Which shear strain between [100] and [001] brings the mean nearest-neighbour distance of AlTlSb2 (P-4m2) to 2.7206 Å, within 0.0007 Å? PBEsol calculations in GPAW are made at several settings to find out. The available settings are limited to 0, +1.5, +3 and +4.5 %.

Starting at 0 % gives a value of 2.7255 Å. With the extreme setting, the first result was too high. The search therefore continued on the one remaining side with +3 %, which gave 2.7164 Å.

A linear estimate points to roughly +1.6 %, so the next run is at the nearest setting, +1.5 %. It gives 2.7208 Å. This is within the tolerance. The search ends after three runs.